Which of 13 crystals of space group P4_2/mnm has a minimum direct gap of 0.86 eV, within 0.10 eV? To answer this, the minimum direct gap is computed with PBEsol, using VASP 6.6.1, for one candidate at a time. Earlier calculations give the formation energy of each candidate, as listed in the following table.

```
candidate  formation energy (eV/atom)
ZrO2                            -3.49
Ga3Fe                           -0.28
BeS                             -1.04
MgTa2O6                         -2.96
In3Ru                           -0.15
AlSb                            -0.04
ZnF2                            -2.30
GaN                             -0.57
MgF2                            -3.57
Na3AgO3                         -1.05
K2Zn6O7                         -1.46
MgSb2O6                         -1.88
NiF2                            -1.64
```

Earlier results for crystals of space group P4_2/mnm show that those with a higher formation energy mostly have a smaller minimum direct gap. This guides the choice of candidates. For the first candidate, BeS, the calculated minimum direct gap is 3.75 eV. Because the last result is too high, the search moves to a crystal with a higher formation energy, namely AlSb (-0.04 eV/atom). The result is 0.96 eV. Since this result is within the tolerance of the target value, the search among the candidates is complete.